**Bi5SbS9 (single layer): biaxial strain in its plane required for a target mean nearest-neighbour distance**

Calculations with PBE in VASP serve to find the biaxial strain in its plane at which the mean nearest-neighbour distance of Bi5SbS9 (single layer) equals 2.7482 Å within 0.0006 Å. Calculations are available only at 0, +1, +2 and +3 %.

Starting at +2 %, the result is 2.7579 Å. The value so far is too high. Since stretching a crystal usually moves its atoms apart, the next setting is 0 %, which gives 2.7484 Å. With this value inside the tolerance, no further runs are needed.